**Tuning the biaxial strain in the (11-20) plane to reach a chosen mean nearest-neighbour distance in MoP (WC type)**

Take MoP (WC type). We change its biaxial strain in the (11-20) plane until the mean nearest-neighbour distance is 2.437 Å, within 0.003 Å. The calculations are PET-MAD-S 1.6, done in UPET. Nothing between the listed points is computed. The available settings are -2, -1, 0, +1 and +2 %.

The search begins at 0 %, which gives 2.455 Å. Right now we are too high. From physics, stretching a crystal usually moves its atoms apart. So the next run should use -2 %. That run gives 2.417 Å. Draw a straight line through the last two runs. It hits the target at about -0.9 %. The nearest setting we can use is -1 %, and it gives 2.436 Å. That result falls inside the tolerance. The search ends here, with three runs in total.